### Tuning the lattice parameter a of KBr (rock salt) by pressure

Question: at which pressure does the lattice parameter a of KBr (rock salt) come to 6.11 Å, within 0.02 Å? I answer it with r2SCAN+D3(BJ) calculations in GPAW 26.7.0. I have no settings other than 0, 1.5, 3 and 6 GPa to work with.

I begin with 0 GPa and get 6.54 Å.

I need to correct a value that is too high. Given that pressure usually shortens the lattice parameters, the setting to try is 1.5 GPa. It yields 6.38 Å.

The last two points, joined by a straight line, put the target near 4.0 GPa. Closest available: 3 GPa. It gives 6.27 Å.

Drawing a straight line through the last two results, I expect the target at about 5.2 GPa. At 6 GPa, the nearest setting, the result is 6.10 Å.

This result is within the tolerance, so no further runs are needed.